At which biaxial strain in the (001) plane does the in-plane stress of CdO (zinc blende) come to 0.59 GPa, within 0.08 GPa? This was determined from PET-OMat-S calculations in UPET. Only the settings -1.5, -0.75, +0.75 and +1.5 % are accessible in the present set of runs.

The first run, at -0.75 %, gives -0.38 GPa. At this stage the result was too low. It is known that more stretching needs more tensile stress, so +1.5 % was chosen next, giving 0.80 GPa. At +0.75 %, the setting closest to the linear estimate of +1.10 %, the result is 0.40 GPa. No setting reached the target of 0.59 GPa. The neighbouring settings +0.75 % and +1.5 % bracket it, but neither result lies within the tolerance. The closest is +0.75 %, with 0.40 GPa, and linear interpolation between the two results places the target at about +1.11 %.